Which of 8 crystals of space group P3m1 has a minimum direct gap of 6.5 eV, within 0.2 eV? We calculate the minimum direct gap for one candidate at a time, with HSE06@PBE in GPAW. The crystal structures were relaxed beforehand with PBE.

The candidates and their known mean atomic masses are listed below.

| candidate | mean atomic mass (u) |
|---|---|
| BaSrCaMgSi2O8 | 33.82 |
| MgZn2Hg3S6 | 79.10 |
| BaSrCaMgSn2O8 | 46.77 |
| BaSrCaMgGe2O8 | 40.18 |
| MgZn5O6 | 37.27 |
| MgBe3O4 | 14.42 |
| La3AlO6 | 53.97 |
| Al5GaSb6 | 77.93 |

The choice is guided by earlier results for crystals of space group P3m1: there, a higher mean atomic mass mostly means a smaller minimum direct gap.

BaSrCaMgSn2O8 comes first and gives 3.7 eV.

Below target. The next candidate, MgBe3O4, has a lower mean atomic mass of 14.42 u and gives 6.4 eV.

The target of 6.5 eV is met, and the search ends with this crystal.